NbS (WC type): setting the mean nearest-neighbour distance with the share of S replaced by Se

We want to find the share of S replaced by Se at which NbS (WC type) has a mean nearest-neighbour distance of 2.498 Å, give or take 0.005 Å. To find it, we run PBEsol calculations in the unnamed code. The available settings are limited to 0, 25, 50, 75 and 100 %.

Our first try is at 75 %, which gives 2.532 Å. That is too high, and a single run doesn't tell us which way to go, so a second run is made at 50 %. It gives 2.517 Å.

A straight line through the last two runs reaches the target at about 18 %. The nearest setting available is 25 %, which gives 2.513 Å. We are heading in the right direction, just not far enough yet. At 0 % the result is 2.500 Å. This lies within the tolerance around the target of 2.498 Å, and the search stops after four runs.